The task is to find the biaxial strain in the (001) plane that brings the maximum zone-centre phonon frequency without LO shift of InWO4 (Cmmm) to 805.8 cm⁻¹, within 4.0 cm⁻¹. Each run is a calculation with r2SCAN in the unnamed code. The calculations are limited to the settings 0, +1, +2 and +3 %.

Step 1: run at 0 %. The value is 816.8 cm⁻¹. The first setting lies at the end of the range. Its value is too high. So the search continues on the one side that is left, with +2 %. This gives 773.5 cm⁻¹. The target lies between the results at 0 % and +2 %. So we try +1 %, which lies between them. It gives 796.1 cm⁻¹. The results for 0 % and +1 % lie on either side of 805.8 cm⁻¹. These two settings are neighbours. Neither is within the tolerance. We therefore keep +1 %, whose result is 796.1 cm⁻¹. The target would be reached at about +0.5 % on a straight line between them.